# Candidates for a given formation energy from crystals of space group C2

The question is which of 13 crystals of space group C2 has a formation energy of -1.475 eV/atom, within 0.080 eV/atom. The formation energy is calculated one candidate at a time with PBE in VASP 6.6.1.

The candidates and their mean nearest-neighbour distances, known from earlier calculations, are shown in the table below.

```
candidate      mean nearest-neighbour distance (Å)
Si4GeSn2CO16                                  1.62
AlIn3Ag4Te8                                   2.77
V3Al3Bi2Sb                                    2.78
ZnHg2Te3                                      2.71
TiTaSi2Ge2                                    2.60
In2SeS2                                       2.62
In4SeS5                                       2.60
Li4ZrHfO6                                     2.07
K4Na4SiGe3As8                                 2.77
Ta3WSi2                                       2.58
NaCrP2S7                                      2.17
Na6TaNbO16                                    1.78
CuAuSn4Pb4                                    2.86
```

Earlier results indicate a rule for crystals of space group C2. Those with a larger mean nearest-neighbour distance mostly show a higher formation energy. The search relies on this rule. The first candidate is AlIn3Ag4Te8. Its formation energy comes out as -0.304 eV/atom. This is too high. A crystal with a smaller mean nearest-neighbour distance is next: NaCrP2S7, with 2.17 Å. It gives -0.496 eV/atom. The result exceeds the target. So we choose Si4GeSn2CO16, whose mean nearest-neighbour distance is smaller at 1.62 Å. Its result is -2.015 eV/atom. A straight line through the last two results puts the target at a mean nearest-neighbour distance of about 1.82 Å. Of the crystals left, Na6TaNbO16 comes nearest with 1.78 Å, and it gives -1.379 eV/atom. The search does not find the wanted crystal. Its mean nearest-neighbour distance is expected between 1.62 Å and 1.78 Å, according to the results and the guiding rule. No untried candidate has a mean nearest-neighbour distance in that interval. The best result so far belongs to Na6TaNbO16, with -1.379 eV/atom. This conclusion rests on four runs in total.